Control of the lattice parameter a of LiNbO2 (P6_3/mmc) by share of O replaced by S

We determine, with MACE-MPA-0+D3(BJ) in MACE 0.3.16, the share of O replaced by S at which LiNbO2 (P6_3/mmc) attains a lattice parameter a of 3.1897 Å to within 0.0400 Å. Calculations are available only at 0, 12.5, 50, 87.5 and 100 %.

At 87.5 %, the result is 3.2612 Å.

Too high, but the trend is not yet known. A second run at 100 % yields 3.3051 Å.

The linear estimate is about 67 %. Its nearest available setting, 50 %, returns 3.0852 Å.

No available setting reaches the target of 3.1897 Å within tolerance. The results for the neighbours 50 % and 87.5 % lie on either side, with 87.5 % closest at 3.2612 Å. A straight line between them meets the target at about 72 %.